We search 9 crystals that contain selenium for one with an effective electron mass of 0.200 mₑ within 0.009 mₑ, calculating the effective electron mass with r2SCAN+D4 in the unnamed code for one candidate at a time. For each candidate, the band gap is known from earlier calculations and appears in the table below.

```
candidate   structure  band gap (eV)
Al2Se2S          Imm2            2.7
Bi4Se3S3         P2/m            0.8
LiH3Se3C       Pna2_1            2.2
In2TeSe           R3m            0.6
InCuSe2      P6_3/mmc            0.6
Zn8TeSe3S4         Pm            1.3
MgZn4CdSe6       P3m1            1.7
In6TeSe2S3         Cm            1.0
In2SeS          P-6m2            1.0
```

Among crystals that contain selenium, a larger band gap mostly goes with a larger effective electron mass in earlier results. We use this trend to choose the next candidate. The first candidate, In2TeSe, gives 0.110 mₑ. Since the result is too low, the next candidate has a larger band gap. For Bi4Se3S3 (0.8 eV), we obtain 0.196 mₑ. With this result, the search finds the crystal that matches the target of 0.200 mₑ.